Calculations with PBEsol in GPAW were made for one candidate after another, to find among 10 crystals that contain cobalt one with a formation energy of -0.47 eV/atom within 0.03 eV/atom. Earlier calculations had already given the mean nearest-neighbour distance of every candidate. These values were as follows.

| candidate | mean nearest-neighbour distance (Å) |
|---|---|
| CoPtW2 (Pmm2) | 2.672 |
| CoCu (NiAs type) | 2.463 |
| Nb3Co3SiGe2 (P-62m) | 2.442 |
| CoNiSi2 (P4/mmm) | 2.400 |
| AlFeCo2 (Heusler) | 2.443 |
| MgCoO2 (R-3m) | 2.085 |
| Al3Co2Ir (P4/mmm) | 2.486 |
| CoSbS (P2_13) | 2.357 |
| AlCo (P4/nmm) | 2.400 |
| In3CoAu2 (P3m1) | 2.749 |

For crystals that contain cobalt, earlier results showed that the formation energy was mostly higher where the mean nearest-neighbour distance was larger. The search made use of this.

1. The search started with AlFeCo2, for which the result was -0.35 eV/atom.
2. This was too high, so a crystal with a smaller mean nearest-neighbour distance came next: CoNiSi2, with 2.400 Å. It gave -0.45 eV/atom.

After two runs, CoNiSi2 was found to meet the target of -0.47 eV/atom, with -0.45 eV/atom.